The aim here is to find the pressure at which the lattice parameter a of Ba3ZnP2O (P4/mmm) reaches 4.43 Å within 0.01 Å, using PBEsol calculations in CP2K. Runs are available at 0, 1.5, 3 and 4.5 GPa and at no other settings, which means the setting in question can only be one of these.

At 0 GPa, the first value obtained is 4.55 Å. It is known that pressure usually shortens the lattice parameters. With the current value too high, this pointed the search toward 1.5 GPa, and the run there gave 4.48 Å.

From a straight line through the last two runs, the target should be reached at about 2.6 GPa. The next run is therefore made at 3 GPa, the nearest setting available, and gives 4.42 Å. This lies within the tolerance, so the search ends here after three runs.